# Progress report: biaxial strain in the (001) plane and the mean nearest-neighbour distance of SiGe2Sn3N8 (Pm)

The question for SiGe2Sn3N8 (Pm) is at which biaxial strain in the (001) plane its mean nearest-neighbour distance reaches 1.865 Å, within 0.001 Å. I am answering it with r2SCAN calculations in VASP. For this question I am limited to the settings -2, -1, 0, +1 and +2 %, and I cannot place runs between them.

At -1 % I get 1.857 Å. The value so far was too low. Since stretching a crystal usually moves its atoms apart, I moved to 0 %, on the side this points to, and obtained 1.861 Å.

On a linear estimate through the last two runs, the target lies at about +1.0 %. I used +1 %, the nearest available, and obtained 1.865 Å. This is within the tolerance, so I stopped the search after three runs.